**Transverse strain of KSc2AgO4 (C2/m) as a function of strain along [100] under uniaxial stress**

The aim is to find the strain along [100] under uniaxial stress at which the transverse strain of KSc2AgO4 (C2/m) reaches -0.4 %, within 0.1 %. This is determined from PBEsol calculations in GPAW 26.7.0. The available settings are limited to -3, -1.5, +1.5 and +3 %.

Starting at -3 %, the result is 0.9 %. The value so far is too high. Since a crystal that is stretched in one direction usually shrinks across it, the next setting is -1.5 %, which gives 0.4 %. A linear estimate based on the last two runs gives roughly +0.9 %. The next run uses +1.5 %, nearest to that, and yields -0.3 %. The result lies close enough to the target of -0.4 %, so no further run is needed.